For WS2 (R3m), the biaxial strain in the (10-10) plane is varied until the minimum optical phonon frequency is 286.13 cm⁻¹ within 0.40 cm⁻¹. All runs use optB88-vdW in CP2K 2026.2. No settings other than -2, -1, 0, +1 and +2 % are available for runs.

The search starts at -1 %, with a result of 290.21 cm⁻¹.
The result lies above the target, and a single run gives no direction. The run at 0 % gives 289.06 cm⁻¹.
A straight line through the last two runs reaches the target at about +2.5 %. The nearest available setting, +2 %, gives 282.89 cm⁻¹.
A linear estimate through the last two results gives about +0.9 %. Nearest available is +1 %: 285.91 cm⁻¹.
This meets the target within the tolerance. The search ends after four runs.